The target is a mean nearest-neighbour distance of 1.462 Å for CaMgC2O6 (R-3), with a tolerance of 0.001 Å. The pressure is varied, and each setting is calculated with PBEsol in VASP. Only the values 0, 4, 8 and 12 GPa can be sampled in the calculations.

The search begins at 12 GPa, which gives 1.455 Å. The value so far is too low. We know that pressure usually brings the atoms closer together. The next run therefore used 8 GPa. It gave 1.462 Å. The value is within the tolerance. No further runs are needed. The search took two runs.